We search 8 crystals of space group Immm that contain oxygen for a Debye temperature of 444.3 K within 10.0 K, computing one candidate at a time with PET-OMat-S in UPET 0.3.1. The following table shows, for each candidate, the volume per atom that earlier calculations report.

\begin{tabular}{lr}
\hline
candidate & volume per atom (Å³) \\
\hline
Lu2WMoO8 & 13.0 \\
Ir3WO8 & 11.2 \\
WSn3O8 & 12.6 \\
V2MoSnO8 & 11.3 \\
Mg2VO3 & 10.1 \\
NbV2SnO8 & 11.5 \\
MoSn3O8 & 12.4 \\
Si3SnO8 & 9.2 \\
\hline
\end{tabular}

Past results for crystals of space group Immm that contain oxygen guide the search. In these crystals a larger volume per atom mostly means a lower Debye temperature.

For Si3SnO8, the first candidate, you obtain 831.7 K.

Too high, so you choose MoSn3O8, whose volume per atom is larger at 12.4 Å³. The calculation gives 476.4 K.

A linear estimate from the last two results points to a volume per atom near 12.7 Å³. The closest remaining candidate is WSn3O8 (12.6 Å³), which yields 471.3 K.

The value is too high. Next is Lu2WMoO8, whose volume per atom of 13.0 Å³ is larger, and the result is 437.7 K.

The value is close enough to 444.3 K, so this crystal is the answer.